Which of 9 crystals that contain aluminium has an elastic constant C11 of 120.6 GPa, within 3.0 GPa? The elastic constant C11 is calculated with EAM in LAMMPS 22 Jul 2025, one candidate at a time.

Earlier calculations give the following values of volume per atom for the candidates:

| candidate | volume per atom (Å³) |
|---|---|
| AlFeCo2 (Heusler) | 12.2 |
| Al2Cu3Ag3 (R-3m) | 15.4 |
| AlNiCu3 (R3m) | 12.6 |
| AlCuAg (half-Heusler) | 17.5 |
| Al2Co2Cu (R-3m) | 13.3 |
| Al6CoPt3 (P3m1) | 15.9 |
| AlCuWMo (F-43m) | 15.7 |
| AlCu2Mo (F-43m) | 14.2 |
| AlNi2W (Heusler) | 13.7 |

The choice is guided by earlier results for crystals that contain aluminium: where the volume per atom is larger, the elastic constant C11 is mostly lower.

AlCuWMo comes first and gives 175.7 GPa. To bring the value down, AlCuAg with a larger volume per atom (17.5 Å³) is calculated next: 118.9 GPa. The result is within the tolerance, and this crystal is the one sought.